This section searches 14 crystals of space group Pmmm for one whose bulk modulus is 150.9 GPa, within 9.0 GPa. Each candidate is calculated in turn with PET-OMAD-S in UPET.

The table below collects the mean nearest-neighbour distance of the candidates, as found in earlier calculations.

```
candidate	mean nearest-neighbour distance (Å)
TiTaRe2	2.68
ZrWO4F2	1.92
HfPdWSi	2.71
Hf2TaNbSi4	2.61
Al2AsP	2.52
CsGeI2Cl	3.01
HfNbB4	2.01
SrCaSbI	3.16
Pt3SnS4	2.35
Li3Cu3AsN	2.04
Li2HfV	2.63
Cd8Te7S	2.90
LiLaCdSbAs	2.86
Ge4Se3S	2.73
```

Since earlier results for crystals of space group Pmmm show that those with a larger mean nearest-neighbour distance mostly have a lower bulk modulus, the mean nearest-neighbour distance of each candidate offered a guide to where its bulk modulus would lie. For the first candidate, CsGeI2Cl, the calculated bulk modulus is 20.8 GPa. This is below the target, and Al2AsP is chosen next for its smaller mean nearest-neighbour distance of 2.52 Å. It yields 93.6 GPa. According to a straight line through the last two results, a mean nearest-neighbour distance of about 2.13 Å should meet the target. The closest of the remaining crystals is Li3Cu3AsN, with 2.04 Å, which gives 43.9 GPa. With Li3Cu3AsN, the result moved in the wrong direction, so the mean nearest-neighbour distance does not fully determine the outcome. The search continues from here. With the value too low, a candidate with a smaller mean nearest-neighbour distance follows. ZrWO4F2, whose mean nearest-neighbour distance is 1.92 Å, gives 146.2 GPa. This matches the target of 150.9 GPa, so the search stops with this crystal.